## Finding a crystal with a set ionisation energy among films that contain aluminium

Among 8 films that contain aluminium, the aim was an ionisation energy of 6.697 eV to within 0.010 eV. Each candidate was calculated in turn with PBEsol+D3(BJ) in VASP 6.6.1. The geometries used here came from an earlier relaxation with PBE.

The table below lists the band gap of each candidate from earlier calculations.

| candidate | crystal structure | film | band gap (eV) |
|---|---|---|---|
| Al2InP2N(11-20) | P3m1 | 5.6 Å | 0.62 |
| AlGa2As2N(100) | I-4m2 | 3.8 Å | 0.38 |
| Al2InN3(11-20) | P3m1 | 9.8 Å | 1.11 |
| Al2Ga3As5(100) | Imm2 | 8.1 Å | 1.08 |
| Al2CS(11-20) | R3m | 10.4 Å | 0.88 |
| Al6SbAs4P(010) | Cm | 18.4 Å | 0.77 |
| AlInO3(100) | C2/m | 12.8 Å | 2.30 |
| AlInAs2(11-20) | R3m | 8.4 Å | 1.20 |

In earlier results for films that contain aluminium, the ionisation energy was mostly higher when the band gap was larger. The candidates were chosen with this in mind.

We started with AlInAs2(11-20), which gave 5.202 eV.

Since the result was too low, we chose AlInO3(100), with a larger band gap of 2.30 eV. It gave 6.704 eV.

It met the target of 6.697 eV, so no further crystals were examined.